Consider GaBP2 (P3m1). Calculations with PBEsol in VASP are used to find the biaxial strain in the (0001) plane at which its mean nearest-neighbour distance equals 2.0823 Å, to within 0.0006 Å. Only the settings -0.5, 0, +0.5 and +1 % are open to calculation, so the search proceeds over this list alone.

Our first run is made at 0 %, and it gives 2.0745 Å.

So far the value is too low. Since stretching a crystal usually moves its atoms apart, the next setting should lie on the side that corrects this, and we therefore try +1 %, which gives 2.0826 Å.

That is close enough to 2.0823 Å to meet the tolerance, and the search is therefore finished.